# Tuning the volume per atom of Sc2GeTe3Se (Imm2) by pressure

Using UPET with PET-OMAD-S, I looked for the pressure at which the volume per atom of Sc2GeTe3Se (Imm2) came to 26.160 Å³, allowing a deviation of 0.040 Å³. The calculations could only be run at 0, 0.5, 1 and 1.5 GPa.

My first run was at 0 GPa. It gave 26.863 Å³. Since pressure lowers the volume per atom and the current value was too high, the next run went to 1 GPa. That run gave 26.384 Å³.

A straight line through the last two runs reached the target at about 1.47 GPa. The nearest available setting was 1.5 GPa, which gave 26.154 Å³. That was within the tolerance of the target, so the search stopped there.